For MgCdTe2 (P4/mmm), we vary the strain along [001] under uniaxial stress and calculate the mean nearest-neighbour distance with LDA in VASP until it meets 2.9456 Å, within 0.0020 Å. We can run calculations only at -1.5, -1, -0.5 and 0 %.

A first run at 0 % returns 2.9541 Å. Because stretching a crystal usually moves its atoms apart, a result that is too high points to −1 % as the next setting. That run gives 2.9301 Å. From a linear estimate on the last two points, the target lies at about −0.35 %. The run at the nearest setting, −0.5 %, gives 2.9449 Å. The target of 2.9456 Å is met within the tolerance, so no further run is needed.